## Searching crystals that contain gallium for a wanted band gap

The task is to find which of 15 crystals that contain gallium has a band gap of 0.936 eV, within 0.200 eV. For this, the band gap of one candidate after another is calculated with r2SCAN, using VASP. The crystal structures used here had been relaxed beforehand with a different method, PBEsol. Before the search is started, the mean atomic mass is known for every candidate, as shown below.

```
candidate     structure  mean atomic mass (u)
Ga3In2As3P2        Imm2                  72.6
YGaO3               R3c                  41.3
Sr2TaGaO6        P4/mcc                  52.2
GaAlN2             C2/m                  31.2
GaInCu2O4          R-3m                  47.0
Al2GaCo2           P3m1                  48.3
Ga2In5As6P          R3m                  85.3
Mn2GaCo4Si       P4/mmm                  55.4
GaIn2As3          I-4m2                  87.4
Zr2GaFe3       P6_3/mmc                  70.0
ErGa3        Cu3Au type                  94.1
YAlGaN3            P2_1                  37.9
MgAlGaO4           Imma                  26.4
Cr3Ga             Pm-3n                  56.4
Y3AlGaN5             Cm                  43.3
```

From earlier results it is known that, for crystals that contain gallium, the band gap is mostly smaller when the mean atomic mass is higher. This rule, which is limited to crystals that contain gallium, is followed here.

1. The calculation is first made for Mn2GaCo4Si, giving 0.000 eV.
2. A lower mean atomic mass should bring the value up, so Y3AlGaN5 is chosen, with 43.3 u. Its result is 1.427 eV.
3. By a linear estimate through the last two points, a mean atomic mass of about 47.5 u would be needed. Of the candidates not yet calculated, GaInCu2O4 comes nearest, at 47.0 u, and its result is 0.796 eV.

This result lies within the tolerance, and the search among the crystals is stopped here after three runs.